Screening of crystals of space group C2 for a given band gap

This search aims to identify, among 13 crystals of space group C2, one whose band gap equals 1.14 eV within 0.20 eV. The band gap of each candidate is computed individually with HSE06@PBE in GPAW. All calculations used structures that had previously been relaxed with r2SCAN.

The candidates are listed below together with their mean atomic mass, which is known in advance.

```
candidate      mean atomic mass (u)
AlIn3Ag4Te8                   114.0
MgAlInTe2S2                    69.3
Sn4TeSeS6                      72.8
SiGeSn2Se4S4                   65.2
Li2TaNbO6                      38.4
CaAlInTe2S2                    71.6
Si2GePbO8                      38.7
B3AsO6                         20.3
KLiNb2O6                       32.8
SiGe3O8                        31.2
MgCdSi4Sn2O12                  33.9
Ge2SnS6                        50.7
B5As2P3                        29.7
```

In earlier results for crystals of space group C2, the mean atomic masses and band gaps mostly move in opposite directions: a higher mean atomic mass goes with a smaller band gap. The search draws on this. The first calculation concerns Si2GePbO8. Its band gap comes out at 3.68 eV. Because the result lies above the target, the choice falls on a crystal with a higher mean atomic mass, namely CaAlInTe2S2 (71.6 u). The calculated value is 3.13 eV. The result lies above the target. Moving to a higher mean atomic mass, the next candidate is AlIn3Ag4Te8 (114.0 u), which gives 1.11 eV. This crystal is therefore the one sought, and the search ends here.